The aim is a mean nearest-neighbour distance of 2.402 Å (tolerance 0.002 Å) for Si3Ge (Fmm2), to be reached by varying the biaxial strain in the (100) plane. Calculations use PBE in GPAW. Runs can be carried out only at -2, -1, 0, +1 and +2 %, with no intermediate settings.

At 0 %, the initial calculation yields 2.383 Å. +2 % is chosen next because the value is too low and stretching a crystal usually moves its atoms apart. This run gives 2.403 Å. This lies within the tolerance, and the search ends after two runs.